In search of the right shear strain between [100] and [010]: the mean nearest-neighbour distance of Co4Ag (C2)

Using EAM in LAMMPS, I looked for the shear strain between [100] and [010] at which the mean nearest-neighbour distance of Co4Ag (C2) equals 2.499 Å to within 0.002 Å. Only the following settings could be computed: 0, +2.25, +4.5 and +6.75 %.

My first run, at 0 %, gives 2.507 Å.
At the edge of the available range, the first setting gives a value above the target. The search is thus restricted to one side. Setting +4.5 % is tried next and yields 2.496 Å.
By a straight line through the last two points, the target should lie around +3.3 %. At +2.25 %, the nearest setting, the result is 2.504 Å.
In the end no setting did the job. +2.25 % and +4.5 % are neighbours in the range, and the target of 2.499 Å lies between their results, but neither lands within the tolerance. The closer of the two is +4.5 %, with 2.496 Å. A straight line between them would reach the target at about +3.7 %.

For completeness, here are all the runs described above, in the order I made them.

```
strain (%),mean nearest-neighbour distance (Å)
0,2.507
4.5,2.496
2.25,2.504
```